# Finding the biaxial strain in the (001) plane that gives MgTe (rock salt) a set density

Which biaxial strain in the (001) plane gives MgTe (rock salt) a density of 4.80 g/cm³, within 0.01 g/cm³? Runs with WC in Quantum ESPRESSO settle it. The available settings are 0, +0.5, +1 and +1.5 %, and no others.

The run at +0.5 % comes first and returns 4.83 g/cm³. So far the result is too high, and stretching a crystal usually lowers its density. The search therefore moves to +1.5 % and obtains 4.76 g/cm³. From a straight line through the last two points, the target lies at about +0.93 %. At +1 %, the nearest available setting, the run gives 4.80 g/cm³. The result is close enough to 4.80 g/cm³, and the search ends here.